## Finding the pressure at which TaNbO4 (Cmmm) reaches a target lattice parameter b

We want a lattice parameter b of 6.968 Å for TaNbO4 (Cmmm), within 0.005 Å. The setting to change is the pressure. All runs are PBE calculations in GPAW. Only a fixed set of settings can be used. These are 0, 4, 8 and 12 GPa.

We begin with 0 GPa and obtain 7.034 Å.

With the value too high, and knowing that pressure usually shortens the lattice parameters, we choose 8 GPa. This run gives 6.969 Å. This meets the target. The search is over after two runs.